Which of 13 crystals of space group Pm-3m that contain selenium has a band gap of 2.56 eV, within 0.10 eV? To find out, we calculate the band gap for one candidate after another with HSE06@PBE in GPAW 26.7.0. Structure relaxation was done separately with PBE before the calculations shown here.

Each candidate's mean atomic mass is known in advance, as shown in the following table.

\begin{tabular}{lr}
\hline
candidate & mean atomic mass (u) \\
\hline
K8Te3Se & 64.5 \\
Pb4SeS3 & 125.5 \\
Pb4TeSe3 & 149.2 \\
Rb8SeS3 & 71.6 \\
Li8SeS3 & 19.2 \\
Rb8Se3S & 79.4 \\
Ba4Se3O & 100.3 \\
Pb4Se3S & 137.2 \\
K8Se3S & 48.5 \\
Pb4Te3Se & 161.3 \\
Li8Se3O & 25.7 \\
Ba4TeSe3 & 114.2 \\
K8SeS3 & 40.7 \\
\hline
\end{tabular}

Earlier results for crystals of space group Pm-3m that contain selenium show that those with a higher mean atomic mass mostly have a smaller band gap, and this guides which candidate to try next.

The search begins with Li8SeS3, at 3.99 eV. Because the result is too high, we choose Rb8Se3S next, whose mean atomic mass of 79.4 u is higher. Its value is 2.65 eV. With this result the search is complete, as this crystal is the one we set out to find.